The task is to find a band gap of 0.57 eV, within 0.06 eV, among 10 crystals of space group Pm. Candidates are calculated one at a time using PW91 in GPAW. All crystals entered the calculations in structures previously relaxed with PBE. The following table gives the known mean atomic mass for all candidates.

| candidate | mean atomic mass (u) |
|---|---|
| Mg3CdHg2Te6 | 112.68 |
| Zr2TiNbSi4 | 54.45 |
| Al2BP3 | 26.28 |
| Zn4TeSeS2 | 66.53 |
| Ge4Sn2Te4SeS | 95.78 |
| Mg3Cd5O8 | 47.68 |
| Mg3Zn5O8 | 32.99 |
| Si5GeN8 | 23.22 |
| Al3GaIn4As2P6 | 59.10 |
| Mg3Hg5O8 | 75.24 |

Candidates are chosen using a trend seen in earlier results for crystals of space group Pm. Those with a higher mean atomic mass mostly show a smaller band gap.

1. The calculation for Al2BP3, the first candidate, yields a band gap of 0.94 eV.
2. Since the value is above the target, we turn to Mg3Zn5O8, with a higher mean atomic mass of 32.99 u. It returns 1.52 eV.
3. Mg3Zn5O8 did not follow the expected trend: its result lies further from the target. Other factors besides the mean atomic mass matter, and the search continues. To bring the value down, the next candidate has a higher mean atomic mass. This is Al3GaIn4As2P6 at 59.10 u, giving 0.38 eV.
4. The straight line through the last two results reaches the target at a mean atomic mass of about 54.75 u. Next is Zr2TiNbSi4, whose mean atomic mass of 54.45 u is nearest, and the result is 0.00 eV.
5. The result for Zr2TiNbSi4 moved away from the target, against the rule of thumb, so the mean atomic mass is not all that counts. The search continues. To raise the value, the next candidate has a lower mean atomic mass. This is Mg3Cd5O8 at 47.68 u, giving 0.61 eV.

This is within the tolerance, so this crystal is the one sought.